Work function of WTe2 (single layer) as a function of biaxial strain in its plane

We asked at which biaxial strain in its plane the work function of WTe2 (single layer) reaches 4.521 eV, to within 0.010 eV, and answered this with PBEsol calculations in VASP. The setting can take only the values -1, 0, +1 and +2 %, and no other values were available for the calculations.

A first run at 0 % gives 4.432 eV.

The result is too low, but with only one point the direction of change is unknown. A second run at -1 % gives 4.350 eV.

A straight line through the last two runs reaches the target at about +1.1 %. The nearest available setting is +1 %, which gives 4.501 eV.

The last step helped but was not large enough. A run further on, at +2 %, gives 4.557 eV.

The search ends without a setting that satisfies the tolerance. Although the target of 4.521 eV falls between the results at +1 % and +2 %, both miss it by more than the tolerance. The nearer result is that of +1 %, at 4.501 eV, and interpolating linearly gives about +1.4 %.